The task is to find the biaxial strain in the (100) plane giving W5Mo (C2/m) a volume per atom of 16.37 Å³, to within 0.04 Å³. Runs are done with PBEsol in GPAW. Only the settings 0, +1.2, +2.4 and +3.6 % are available for runs.

We start at 0 % and obtain 15.63 Å³.

It is known that stretching a crystal usually gives it more volume. With the value too low, the next setting is +1.2 %, and it gives 15.87 Å³.

By a straight line through the last two points, the target lies near +3.7 %. At +3.6 %, the closest available, the result is 16.36 Å³.

This is close enough to the target, and the search ends after three runs.